Finding a crystal with a target mean nearest-neighbour distance among crystals that contain antimony

Which of 9 crystals that contain antimony has a mean nearest-neighbour distance of 2.93 Å, within 0.02 Å? The mean nearest-neighbour distance is computed one candidate at a time with PBE+D3(BJ) in GPAW. Known mean atomic mass of each candidate:

| candidate | structure | mean atomic mass (u) |
|---|---|---|
| SbOF | P2_1/c | 52 |
| CuSbSe2 | Immm | 86 |
| Li2PbSbN | P4/mmm | 71 |
| Bi2Sb4Te6Se3 | C2/m | 127 |
| BiSbS3 | Cm | 85 |
| Ga2SbAs | P3m1 | 84 |
| BiSbTeSe2 | R3m | 123 |
| GeSnSb4Te8 | Cm | 121 |
| SnSbBr | P3m1 | 107 |

Going by past results for crystals that contain antimony, those with a higher mean atomic mass mostly show a larger mean nearest-neighbour distance, and the candidate is chosen accordingly.

I started with GeSnSb4Te8. Its mean nearest-neighbour distance comes out as 2.98 Å. Too high. A lower mean atomic mass should help, so SnSbBr (107 u) comes next and yields 2.96 Å. Linear estimate: the target sits at a mean atomic mass near 86 u. Of the remaining candidates, CuSbSe2 (86 u) is closest, giving 2.40 Å. Short answer: no hit. If the results so far and the search rule hold, the wanted crystal should have its mean atomic mass between 86 u and 107 u, and the untried candidates all lie outside that range. Closest result: SnSbBr with 2.96 Å.